To determine at which shear strain between [0001] and [1-100] the mean nearest-neighbour distance of Hf4TiNbN6 (P3m1) comes to 2.180 Å (within 0.003 Å), we performed a series of r2SCAN calculations with VASP. Runs can be carried out only at 0, +1.8, +3.6 and +5.4 %, with no intermediate settings.

At 0 %, the initial run returns 2.216 Å.

With the first run placed at one end of the range of settings and its result too high, all remaining candidates lie on a single side. Among them, +3.6 % comes next, and it gives 2.179 Å.

With this result inside the tolerance, the search stops, having taken two runs in total.

Interpolated between the runs, the setting giving precisely 2.180 Å lies at about +3.50 %.